This search looks for the pressure that gives FeCoNi2 (R3m) a mean nearest-neighbour distance of 2.3439 Å, to within 0.0009 Å. Each run is a PBEsol calculation in VASP. The possible settings are 0, 1.5, 3 and 6 GPa. Values between them were not calculated.

A first calculation at 0 GPa yields 2.3618 Å. The last result was too high. In general, pressure usually brings the atoms closer together. This led to 1.5 GPa as the next setting, with a result of 2.3570 Å. A straight line through the last two runs reaches the target at about 5.6 GPa. The nearest available setting is 6 GPa. It gives 2.3433 Å. The value is within the tolerance of the target, so the search stopped.